Using r2SCAN in the unnamed plane-wave code, we calculate the minimum direct gap of 12 films that contain scandium one at a time until we find one at 2.5 eV, within 0.1 eV. For each candidate, the mean nearest-neighbour distance is known from previous calculations, as listed below.

```
candidate         crystal structure    film  mean nearest-neighbour distance (Å)
Sc2O3(100)                     C2/m  16.9 Å                                2.038
Sc4AlN5(100)                   I4/m   3.5 Å                                2.047
ScInO3(11-20)                   R3c   5.5 Å                                2.031
ScInN2(010)                    C2/m   8.1 Å                                2.169
ScVO4(001)                   I4_1/a  13.2 Å                                1.790
ScInCdO4(11-20)                 R3m   5.1 Å                                2.043
YSc2N3(010)                    C2/m  14.8 Å                                2.210
ScAl2InO6(001)               P2_1/c   5.1 Å                                1.851
Sc3GaN4(100)                 I4/mmm   6.7 Å                                2.157
ScN(001)                  rock salt  11.3 Å                                2.198
ScAlIn2N4(010)                   Cm   8.5 Å                                1.968
Sr2ScBiO6(11-20)                R-3   5.8 Å                                2.088
```

Earlier results for films that contain scandium show that those with a larger mean nearest-neighbour distance mostly have a smaller minimum direct gap. We use this to guide the choice of candidates.

1. A first run for Sc3GaN4(100) yields 1.4 eV.
2. Too low. We therefore moved to a smaller mean nearest-neighbour distance and took ScInO3(11-20), with 2.031 Å. It yields 2.5 eV.

With this value inside the tolerance, the search is complete and this crystal is the answer.